Progress report: strain along [001] under uniaxial stress and the uniaxial stress of ZrTiO4 (Cmmm)

The aim of this search is the strain along [001] under uniaxial stress that brings the uniaxial stress of ZrTiO4 (Cmmm) to −5.41 GPa within 0.60 GPa. All runs use LDA in the unnamed plane-wave code. For this question I am limited to the settings -1.5, -0.75, +0.75 and +1.5 %, and I cannot place runs between them.

At +1.5 % I get 5.31 GPa. The value so far was too high. Since more stretching needs more tensile stress, I moved to −0.75 %, on the side this points to, and obtained −2.80 GPa. On a linear estimate through the last two runs, the target lies at about −1.47 %. I used −1.5 %, the nearest available, and obtained −5.71 GPa. This meets the target within the tolerance, so I concluded the search after three runs.